Which of the crystals that contain barium has the wanted maximum zone-centre phonon frequency without LO shift

Target: a maximum zone-centre phonon frequency without LO shift of 257.1 cm⁻¹, within 10.0 cm⁻¹. Candidates: 8 crystals that contain barium. Each is calculated in turn with SevenNet-l3i5, using SevenNet 0.13.0. Known volumes per atom of the candidates, from earlier calculations:

| candidate | volume per atom (Å³) |
|---|---|
| Ba2ZrTiSe6 (Pmm2) | 28.3 |
| BaHf2PbO6 (P4/mmm) | 14.6 |
| Ba3CaSi8 (Cmmm) | 24.6 |
| Ba2ZrTiS6 (Pmm2) | 24.5 |
| BaHf2SnO6 (Pmm2) | 14.7 |
| BaB6 (Pm-3m) | 11.2 |
| Ba2TiSnO6 (Fm-3m) | 13.9 |
| BaPt4O8 (R-3m) | 16.5 |

In earlier results for crystals that contain barium, volumes per atom and maximum zone-centre phonon frequencies without LO shift mostly move in opposite directions. A larger volume per atom thus suggests a lower maximum zone-centre phonon frequency without LO shift. First candidate: BaHf2PbO6, with 709.7 cm⁻¹. Since the value is too high, the next candidate has a larger volume per atom: Ba2ZrTiS6, with 24.5 Å³. Result: 397.3 cm⁻¹. To lower the result, the next crystal has a larger volume per atom: Ba2ZrTiSe6, 28.3 Å³, giving 251.3 cm⁻¹. This matches the target of 257.1 cm⁻¹, so this crystal is the one sought. The search ends after three runs.